**Screening of crystals that contain carbon by formation energy**

Which of 13 crystals that contain carbon has a formation energy of -0.49 eV/atom, within 0.07 eV/atom? The formation energy is calculated for one candidate at a time, with rVV10 in the unnamed plane-wave code.

For all candidates, the mean atomic mass is known beforehand. The values are listed below.

\begin{tabular}{lr}
\hline
candidate & mean atomic mass (u) \\
\hline
HfSiSnC (P3m1) & 84 \\
H3CI (P2\_1/c) & 28 \\
TeH3C4 (P2\_1/c) & 22 \\
PH2C8OF3 (P-1) & 13 \\
CO2 (Pa-3) & 15 \\
Si6GeSn2PbC6 (Pm) & 47 \\
InAuB2C2 (P-3m1) & 60 \\
PH2C8SF3 (P-1) & 15 \\
NbSi4Ge2C3 (P3m1) & 39 \\
HfSi3Ge2C2 (P3m1) & 54 \\
H3Se2C4NO (P-1) & 22 \\
NbSi2C3 (P3m1) & 31 \\
Ti2CCl2 (P-3m1) & 36 \\
\hline
\end{tabular}

Among crystals that contain carbon, a higher mean atomic mass has mostly been found together with a higher formation energy in earlier results, and the selection was guided accordingly.

The search begins with NbSi2C3, which gives 0.48 eV/atom.

Since the value is too high, a candidate with a lower mean atomic mass is chosen. PH2C8OF3 (13 u) gives -0.44 eV/atom.

The target of -0.49 eV/atom is matched within the tolerance by this crystal, and the search was closed after two runs.